We need the pressure that brings the band gap of Ga2S3 (R-3m) to 0.242 eV, within 0.030 eV. Runs are made with MS-B86bl in VASP 6.6.1. The input structures had already been relaxed using r2SCAN+D3(BJ). Results can be obtained only for 0, 1.5, 3 and 6 GPa.

Start at 0 GPa. Result: 0.459 eV.

Run one was made at an extreme setting and came out too high. That leaves settings on one side only. 1.5 GPa is next, with a result of 0.292 eV.

The step was too small. Going further, to 3 GPa, gives 0.156 eV.

No setting meets the tolerance. The target 0.242 eV lies between the results for 1.5 GPa and 3 GPa, two neighbouring settings. Neither is close enough. The nearest is 1.5 GPa, with 0.292 eV. A straight line between the two results reaches the target at about 2.1 GPa.